For AlN (wurtzite), the aim is a band gap of 2.91 eV, within 0.01 eV, and the quantity to be varied is the thickness of a film with (10-10) faces. The calculations were carried out at the BLYP level in SIESTA. Structural relaxation had been carried out in advance with r2SCAN. Calculations are, however, available only at 8.1, 10.8, 13.6 and 16.3 Å, so the answer must be drawn from these settings alone.

At 13.6 Å, the calculation yields 2.88 eV. As the value is below the target and the direction is not yet known, a second point is taken at 10.8 Å, giving 2.83 eV.

The last step went the wrong way, so the next run is at 16.3 Å, on the other side. It gives 2.91 eV. The target of 2.91 eV is thereby met to within the tolerance, and the search stops here.